The task: find one of 11 crystals that contain bismuth whose mean nearest-neighbour distance is 1.84 Å, within 0.05 Å. We calculate candidates one by one with PBEsol in VASP. The mean atomic mass needs no new calculation. The table shows it for each candidate.

<table>
<tr><th>candidate</th><th>structure</th><th>mean atomic mass (u)</th></tr>
<tr><td>K2InBiI6</td><td>Fm-3m</td><td>116</td></tr>
<tr><td>In2Bi3Sb</td><td>P-6m2</td><td>163</td></tr>
<tr><td>TaSi2BiO8</td><td>I-4m2</td><td>48</td></tr>
<tr><td>CoSnBi2O6</td><td>R3</td><td>69</td></tr>
<tr><td>SnBiSbSe4</td><td>I-4m2</td><td>109</td></tr>
<tr><td>GaIn3Bi3As</td><td>Pmm2</td><td>140</td></tr>
<tr><td>BiH3</td><td>ReO3 type</td><td>53</td></tr>
<tr><td>NiPdBi2</td><td>P-3m1</td><td>146</td></tr>
<tr><td>FeRuBi2O6</td><td>Cm</td><td>67</td></tr>
<tr><td>Pd2Bi2TeSe</td><td>P2_1</td><td>140</td></tr>
<tr><td>LuV2BiO8</td><td>I-4</td><td>51</td></tr>
</table>

Earlier results for crystals that contain bismuth show that those with a higher mean atomic mass mostly have a larger mean nearest-neighbour distance. We use this to guide the choice.

We start with Pd2Bi2TeSe. The result is 2.68 Å.

This is too high. So we pick a crystal with a lower mean atomic mass: CoSnBi2O6, with 69 u. It gives 2.10 Å.

Too high. TaSi2BiO8 has a lower mean atomic mass, 48 u. Its result is 1.74 Å.

Fit a straight line to the last two results. The target sits at a mean atomic mass of about 54 u. BiH3, with 53 u, is the best match left and yields 2.08 Å.

The result lies above the target. The next candidate needs a lower mean atomic mass. We take LuV2BiO8 (51 u) and get 1.83 Å.

This crystal meets the target. No further calculation is needed.